Adjustment of biaxial strain in the (001) plane for a prescribed minimum direct gap of BaSrZr2O6 (Amm2)

The biaxial strain in the (001) plane at which the minimum direct gap of BaSrZr2O6 (Amm2) comes to 3.50 eV, within 0.03 eV, is sought. Calculations were performed with PBE in CP2K. Prior to these calculations, all structures were relaxed with PBEsol. No settings other than 0, +1.5, +3 and +4.5 % were considered in the calculations.

The search is started at 0 %, where 3.55 eV is obtained. The extreme setting used first gave too high a value. Consequently, only the settings on one side were left to be tried, and the run with +3 % followed, yielding 3.19 eV.

With the target between the values at 0 % and +3 %, +1.5 % is chosen next, giving 3.40 eV. Although 3.50 eV is bracketed by the results for 0 % and +1.5 %, which are neighbouring settings, neither result is close enough to it. No finer setting is available. The best result is 3.55 eV, for 0 %, and linear interpolation puts the target at about +0.5 %.